### Finding the biaxial strain in the (11-20) plane that gives Zn6Hg2SeS7 (P3m1) the wanted strain normal to the plane

The question is at which biaxial strain in the (11-20) plane the strain normal to the plane of Zn6Hg2SeS7 (P3m1) reaches −1.686 %, within 0.200 %. I answered it with PBE calculations in GPAW. We can only run at -2, -1, +1 and +2 %, which means the closest match among those is the best we can report.

At −2 %, the first calculation comes out at 1.931 %.

As the value is too high and a crystal that is stretched in a plane usually gets thinner across it, the search shifts to −1 %. That run gave 0.931 %.

The linear estimate from the last two runs is about +1.6 %. I used the nearest available setting, +2 %, and got −1.634 %.

That's within the tolerance, so the search is done.

The table below gathers every run from the steps above, in chronological order.

| strain (%) | normal strain (%) |
|---|---|
| −2 | 1.931 |
| −1 | 0.931 |
| 2 | −1.634 |